Among 12 crystals that contain magnesium, we look for a band gap of 4.257 eV, allowing 0.100 eV. Candidates are calculated one after another with PBE0@PBE in GPAW 26.7.0. All structures had been relaxed with PBEsol before these calculations. The candidates and their known mean atomic mass are as follows.

```
candidate,structure,mean atomic mass (u)
MgCdTe2,I-42d,98.0
Mg2Zn3Cd3O8,P3m1,44.4
MgZnCd2TeSe3,P1,84.9
MgZnHgS3,P3m1,64.4
LiMgN,half-Heusler,15.1
MgHfAl4N6,Cm,32.9
MgZn5Se6,P3m1,68.8
Ba2MgWO6,Fm-3m,57.9
Mg2Zn3CdO6,Pmmm,37.8
MgZnO2,Ima2,30.4
MgCdSeS,Pmm2,61.9
Mg2SnO4,Pbam,33.0
```

Among crystals that contain magnesium, a higher mean atomic mass has mostly gone with a smaller band gap in earlier results. We use this to pick candidates.

1. The first result, for MgZn5Se6, is 3.202 eV.
2. The result is below the target. Next is Mg2Zn3Cd3O8, with a lower mean atomic mass of 44.4 u, giving 2.392 eV.
3. For Mg2Zn3Cd3O8, the value went the wrong way despite its mean atomic mass, which shows that other factors matter too. The search goes on. Since the value falls short, we try MgZnO2, whose mean atomic mass is lower at 30.4 u. It gives 4.331 eV.

The target is met by MgZnO2, with 4.331 eV, after three runs.